**Finding the biaxial strain in the (001) plane that gives GeSnO4 (Cmmm) its wanted strain normal to the plane**

Calculations with rigid-ion Morse in LAMMPS tell us at which biaxial strain in the (001) plane the strain normal to the plane of GeSnO4 (Cmmm) equals 1.5 % within 0.1 %. The available runs use -2, -1, +1 and +2 %, and nothing lies in between.

At -1 %, the first calculation yields 0.7 %. The current result is too low. Since a crystal that is stretched in a plane usually gets thinner across it, the next run moves to -2 %, which gives 1.4 %. The search ends here, since the result matches 1.5 % within the tolerance.